The strain along [110] under uniaxial stress at which Sn (diamond) reaches a target density

This section looks at the density of Sn (diamond). We look for the strain along [110] under uniaxial stress where it equals 5.564 g/cm³, within 0.004 g/cm³. All runs use r2SCAN in VASP 6.6.1. The runs are limited to -3, -2, -1 and 0 %.

The first result, at −2 %, is 5.622 g/cm³. The result was too high, so the setting had to change. From physics, stretching a crystal usually lowers its density. This points to −1 %, which gave 5.594 g/cm³. The last two runs give a linear estimate of about +0.1 %. The nearest available setting is 0 %. It gives 5.564 g/cm³. This is within the tolerance, and the search is finished.